At which biaxial strain in the (0001) plane the in-plane stress of Zr3Hf2CN4 (R-3m) reaches −4.7 GPa, within 0.5 GPa, is determined below by a series of PBEsol calculations in VASP 6.6.1. The available runs are restricted to the settings -1, -0.5, +0.5 and +1 %.

The first run, at +0.5 %, gives 2.4 GPa. It is known that more stretching needs more tensile stress. With the present value too high, the appropriate next setting is −0.5 %, and it gives −2.4 GPa. From the last two runs, a linear estimate puts the target at approximately −0.98 %. The next run is therefore at −1 %, the nearest setting available, and gives −4.9 GPa. This lies within the tolerance, and the search is complete after three runs.